## Search for the strain along [100] under uniaxial stress at which BaTiO3 (P4mm) reaches a target minimum direct gap

The strain along [100] under uniaxial stress at which the minimum direct gap of BaTiO3 (P4mm) equals 2.25 eV within 0.01 eV is sought. Calculations are carried out with optB86b-vdW in VASP. These calculations were performed on structures that had already been relaxed at the r2SCAN level. Runs are possible at the following settings only: -1, -0.5, 0, +0.5 and +1 %.

Starting at +1 %, the first result is 2.19 eV.

Because the first run was placed at the end of the available range and its value was too low, the search is restricted to the settings on one side. The next run uses +0.5 %, and 2.21 eV is obtained.

A linear estimate places the target at about -0.50 %. Since -0.5 % is the nearest setting available, the next run is made there, with a result of 2.25 eV.

With this result inside the tolerance, the search is complete after three runs.

The runs are summarized in the following table in chronological order.

\begin{tabular}{lr}
\hline
strain (\%) & minimum direct gap (eV) \\
\hline
1 & 2.19 \\
0.5 & 2.21 \\
-0.5 & 2.25 \\
\hline
\end{tabular}